Using Quantum ESPRESSO 7.5 with PBEsol, runs at several values of the biaxial strain in the (001) plane are made until the volume per atom of TiCrCN (Cm) is within 0.020 Å³ of 8.971 Å³. Runs are available only at the following settings: 0, +1, +2 and +3 %.

A first run at +2 % yields 9.224 Å³. At this point the value is too high. We know that stretching a crystal usually gives it more volume. Following that, the next choice is 0 %, and the result is 8.967 Å³.

The result lies within the tolerance, and the search is finished. By interpolation between the runs, 8.971 Å³ exactly corresponds to about +0.03 %.